We determine at what pressure the lattice parameter a of YSc6InN8 (C2/m) comes to 10.059 Å within a tolerance of 0.009 Å. The calculations are carried out with PBEsol in SIESTA 5.4.2. Within the present set of calculations, the setting can take only the values 0, 3, 6, 9 and 12 GPa, and values in between are not accessible.

A first calculation at 0 GPa gives a value of 10.195 Å.

As the current result is too high and pressure usually shortens the lattice parameters, the search continues on the side this indicates, with 6 GPa. That run gives 10.100 Å.

The linear estimate from the last two runs places the target at roughly 8.6 GPa, so the next run is made at 9 GPa, the nearest setting available. It gives 10.056 Å.

This lies within the tolerance around the target of 10.059 Å, so the search ends here after three runs.